This search concerns ZrNCl (R-3m). We want its effective electron mass to come to 0.735 mₑ, within 0.007 mₑ, by choosing the biaxial strain in the (0001) plane. Each setting is calculated with LDA in FLEUR. Structure relaxation was done separately, with r2SCAN+D3(BJ). Settings in between cannot be run. The allowed settings are -4.5, -3, -1.5 and 0 %.

We begin with −1.5 %. This gives 0.826 mₑ.

The result is above the target. We do not yet know the direction. A second run at −4.5 % gives 0.740 mₑ. This result matches 0.735 mₑ within the tolerance. So the search is complete.